The question was which of these 17 crystals of space group P-4m2 reaches a transverse speed of sound of 4.86 km/s, give or take 0.10 km/s. I worked through them one by one with PBEsol in VASP 6.6.1. The table below lists the volume per atom of each candidate, which I took from earlier calculations.

\begin{tabular}{lr}
\hline
candidate & volume per atom (Å³) \\
\hline
ZnHgSe2 & 25.524 \\
GaAlN2 & 10.915 \\
CsKMgSe2 & 33.514 \\
Ga3CuP2S2 & 19.201 \\
In3AgP2Te2 & 28.991 \\
Cd3HgS4 & 24.981 \\
Lu2O3 & 14.520 \\
Be4Te3Se & 20.758 \\
TiAlN2 & 11.259 \\
HgCdTe2 & 34.431 \\
Zn3CdO4 & 12.830 \\
GaIn2As2P & 25.337 \\
AlIn5P6 & 24.473 \\
In4Sb3P & 32.137 \\
BeCuS2 & 15.415 \\
Sc2AlInN4 & 13.520 \\
Mg2AgAuSb2 & 22.476 \\
\hline
\end{tabular}

The choice was guided by earlier results on crystals of space group P-4m2: those with a larger volume per atom mostly have a lower transverse speed of sound.

I began with Cd3HgS4 and found a transverse speed of sound of 1.76 km/s. As the last result was too low, the search moved to a smaller volume per atom and took GaAlN2 (10.915 Å³), giving 4.86 km/s. So this is the crystal I was looking for, and I stopped after two runs.